**A search of crystals of three elements by lattice thermal conductivity at 300 K**

This section searches 12 crystals of three elements for one with a lattice thermal conductivity at 300 K of 61.4 W/(m K). A deviation of 1.0 W/(m K) is allowed. Each candidate is calculated separately with PBEsol in GPAW. The table below shows the known mean atomic mass of each candidate.

```
candidate  structure  mean atomic mass (u)
CaMgS2        P4/mmm                 32.13
KLiTe         P4/nmm                 57.88
BaCd2As2       P-3m1                102.40
AlBP2            R3m                 24.93
Al2GaAs3        Imm2                 58.08
Zn3BeSe4       P-43m                 65.13
Sr2AsBr         R-3m                 82.52
Ba2PCl          R-3m                 85.27
LuBO3           R-3c                 46.76
SrZn2As2       P-3m1                 73.64
K2PtCl4       P4/mmm                 59.30
MgCdSe2        P-4m2                 73.66
```

Among crystals of three elements, a higher mean atomic mass mostly goes with a lower lattice thermal conductivity at 300 K. This is known from earlier results. It helps us choose the next candidate.

1. First, BaCd2As2 is calculated. The result is 3.3 W/(m K).
2. The result falls short of the target. The next crystal needs a lower mean atomic mass. CaMgS2 fits this with 32.13 u. Its result is 5.5 W/(m K).
3. Since the value is too low, the search moves to a lower mean atomic mass. The next candidate is AlBP2, with 24.93 u. It gives 60.9 W/(m K).

AlBP2 gives 60.9 W/(m K), which is close enough to 61.4 W/(m K). The whole search used three runs.